The pressure needed for a set lattice parameter c of YScAlN3 (C2/m)

Runs with PET-OMAD-S in UPET are to find the pressure at which the lattice parameter c of YScAlN3 (C2/m) is 8.76 Å, within 0.01 Å. Runs are possible only at 0, 1.5, 3 and 6 GPa.

At 0 GPa the result is 8.84 Å. Value too high. Because pressure usually shortens the lattice parameters, the search moves to 3 GPa. Result: 8.80 Å. By a linear estimate the target lies at about 6.0 GPa. Next run at 6 GPa, the nearest setting: 8.76 Å. This is within tolerance, and the search ends after three runs.